Our question is simple to state: what biaxial strain in its plane brings the minimum direct gap of PbSe (single layer) to 1.35 eV, to within 0.01 eV? Calculations with PBE in VASP will tell us. Runs are available at -1.2, 0, +1.2 and +2.4 % and at no other settings.

The first run, at 0 %, gives 1.29 eV.

We are below the target, so we need a second point to see the trend. At +1.2 % we get 1.35 eV. That is within the tolerance, and no further runs are needed.